Finding the strain along [0001] under uniaxial stress that gives Al5In3N8 (P3m1) a chosen band gap

For Al5In3N8 (P3m1), which strain along [0001] under uniaxial stress gives a band gap of 0.938 eV? Within 0.020 eV is close enough. Calculations with GLLB-SC in GPAW will tell. The geometries come from an earlier relaxation with PBEsol. Bear in mind that the runs are limited to 0, +1.5, +3 and +4.5 %.

We start at 0 %. The result is 1.198 eV.

The first setting was the outermost one available. Its value was too high. So the remaining choices all lie on one side. We try +3 % next and obtain 0.931 eV.

This meets the target of 0.938 eV. We stop here.